Screening of crystals of three elements for a given density of states near the Fermi level

Calculations with optB86b-vdW in VASP were used to find which of 9 crystals of three elements has a density of states near the Fermi level of 0.459 states/eV per atom, within 0.008 states/eV per atom. We calculated one candidate at a time. Before these calculations, the structures were relaxed with r2SCAN+rVV10, which is a different method.

Each candidate is listed below with its known mean atomic mass.

```
candidate        mean atomic mass (u)
TaPt2S6 (C2/m)                     85
ZrTaTe4 (P2/m)                    130
TaSnTe4 (P2/m)                    135
TaPtTe4 (P2/m)                    148
PtWS4 (P2/m)                       85
TaMoTe4 (P2/m)                    131
GeSb2S4 (R-3m)                     63
Ti2TaSe6 (C2/m)                    83
Zr2TaS6 (C2/m)                     62
```

Among crystals of three elements, a higher mean atomic mass mostly goes with a higher density of states near the Fermi level, according to earlier results. We use this to guide the search.

TaPtTe4 was calculated first and gave a density of states near the Fermi level of 0.620 states/eV per atom.

With the result above the target, we turned to TaPt2S6, whose mean atomic mass of 85 u is lower. It yielded 0.563 states/eV per atom.

The value was too high. The next candidate, Zr2TaS6, has a lower mean atomic mass of 62 u, and it gave 0.344 states/eV per atom.

Drawing a straight line through the last two results gives a mean atomic mass of about 74 u for the target. We chose Ti2TaSe6, at 83 u, and obtained 0.462 states/eV per atom.

It is therefore the crystal that was looked for. The search required four runs.